Among 11 crystals that contain niobium, one with a band gap of 2.07 eV is sought. The tolerance is 0.10 eV. Calculations run one by one with GPAW and r2SCAN. The crystal structures had been relaxed beforehand with LDA. The following table lists each candidate with its mean atomic mass.

| candidate | structure | mean atomic mass (u) |
|---|---|---|
| NaLiNb2O6 | R3 | 31.2 |
| NbPb2BiO6 | Pmm2 | 81.2 |
| TaNbC2 | Fd-3m | 74.5 |
| NaNbO3 | cubic perovskite | 32.8 |
| TaNb3Co8 | P-4m2 | 77.6 |
| TiNbC2 | P6_3mc | 41.2 |
| LaNbPb2O6 | Pmm2 | 74.2 |
| SrNbSeO2 | P4/mmm | 58.3 |
| La2LuNbO7 | Ama2 | 59.8 |
| BaNaZrNbO6 | F-43m | 44.0 |
| NbMo5 | Cmmm | 95.4 |

Among crystals that contain niobium, a higher mean atomic mass mostly goes with a smaller band gap. This rule comes from earlier results. It is used to pick the next candidate.

Candidate one is NbPb2BiO6. The calculated value is 1.61 eV. The target is higher. Hence LaNbPb2O6 is tried, whose mean atomic mass is lower at 74.2 u. Its value is 2.06 eV. This result meets the target of 2.07 eV. The search ends with this crystal.